**A wanted band gap among crystals of space group Cm**

Which of 9 crystals of space group Cm has a band gap of 1.95 eV, within 0.05 eV? The band gap is calculated with r2SCAN in the unnamed code, one candidate at a time. Before these calculations, the structures had been relaxed with PBE. For every candidate the mean atomic mass is known in advance. It is given in the table below.

\begin{tabular}{lr}
\hline
candidate & mean atomic mass (u) \\
\hline
AlGa2In3Sb6 & 103 \\
AlGa2In3N6 & 50 \\
AlGa2In3P6 & 58 \\
Cd10Te8SeS & 113 \\
GaAlP2 & 40 \\
AlGa2In3As6 & 80 \\
Sc2Ta2AgAu & 126 \\
Si3Ge4SnPbC & 71 \\
GaIn5N6 & 61 \\
\hline
\end{tabular}

For crystals of space group Cm, earlier results suggest that mean atomic mass and band gap move in opposite directions: a higher mean atomic mass usually means a smaller band gap. This is how the candidates are chosen.

1. For AlGa2In3P6, the first candidate, the result is 1.23 eV.
2. Too low, so a lower mean atomic mass is wanted next. GaAlP2, with 40 u, gives 1.94 eV.

That matches the target 1.95 eV within the tolerance, and the search ends after two runs.